## Identifying a crystal of suitable Debye temperature among crystals of space group Cm

The task is to identify which of 9 crystals of space group Cm reaches a Debye temperature of 165.2 K within 10.0 K. Calculations with PET-OMat-S+D3(BJ) in UPET treat one candidate at a time.

Earlier calculations provide the volume per atom for all candidates. These values are collected below.

| candidate | volume per atom (Å³) |
|---|---|
| Al5As4P | 22.233 |
| Ti2NbVO8 | 12.672 |
| Si7SnC8 | 10.916 |
| Y2VInO7 | 15.656 |
| Al2GaIn2N5 | 12.529 |
| MgZn2Al3Sb3Te3 | 29.419 |
| Zn4Be2Cd3Hg3S12 | 21.235 |
| AlGa3In2N6 | 12.628 |
| InBi2SbTe4Se2 | 30.429 |

For crystals of space group Cm, earlier results indicate that the volume per atom and the Debye temperature mostly move in opposite directions: a larger volume per atom tends to accompany a smaller value of Debye temperature. The choice of candidates follows this.

1. The search starts with Zn4Be2Cd3Hg3S12, whose Debye temperature comes out as 251.2 K.
2. The result lies above the target. The search therefore moves to Al5As4P, whose volume per atom is larger at 22.233 Å³, and obtains 401.1 K.
3. The calculation for Al5As4P did not bring the result closer to the target, which shows that factors other than the volume per atom play a part. The search goes on. To bring the value down, the next candidate is MgZn2Al3Sb3Te3, with a larger volume per atom of 29.419 Å³. Its result is 241.4 K.
4. This result is too high, so the next candidate has a larger volume per atom: InBi2SbTe4Se2, with 30.429 Å³. It gives 163.5 K.

This crystal fulfils the condition, which concludes the search.